# Finding the thickness of a film with (10-10) faces that gives ZnSe (wurtzite) a chosen electron affinity

The aim is to find the thickness of a film with (10-10) faces at which ZnSe (wurtzite) has an electron affinity of 3.464 eV, within 0.030 eV. Method: HSE06@PBE in GPAW 26.7.0. Structures had been relaxed with PBEsol before these calculations. Runs are possible only at the following settings: 3.4, 6.9, 10.3 and 13.8 Å.

The first run, at 3.4 Å, gives 3.086 eV.

Starting at the extreme setting left a value that is too low. Every remaining setting lies on one side. The next run uses 6.9 Å and gives 3.462 eV. That result is close enough to 3.464 eV. The search stops after two runs.